Calculations with PBEsol in Quantum ESPRESSO are used to find, among 11 crystals that contain boron, one with a bulk modulus of 125 GPa within 5 GPa. Each calculation treats a single candidate. Values of the volume per atom are available for every candidate from prior calculations. They are given in the table.

```
candidate	structure	volume per atom (Å³)
B2AsN	P-4m2	9.4
Ga3BP2N2	P-4m2	13.3
AlB2AsP2	I-4m2	15.0
BAs	wurtzite	13.6
Ga2BP3	I-4m2	17.0
Ti2NbB6	R-3m	8.6
BAs	zinc blende	13.7
GaB2P3	P3m1	14.1
Sc3TlB	Pm-3m	19.8
AlBAs2	P3m1	18.1
B4As3N	P-43m	11.4
```

In earlier results for crystals that contain boron, the volume per atom and the bulk modulus mostly move in opposite directions, a larger volume per atom corresponding to a lower bulk modulus. This trend directs the search.

Ga3BP2N2 is calculated first and gives 146 GPa. Since the value is too high, the search moves to a larger volume per atom and takes AlB2AsP2 (15.0 Å³), which yields 123 GPa. The crystal sought has thereby been found, after two runs in total.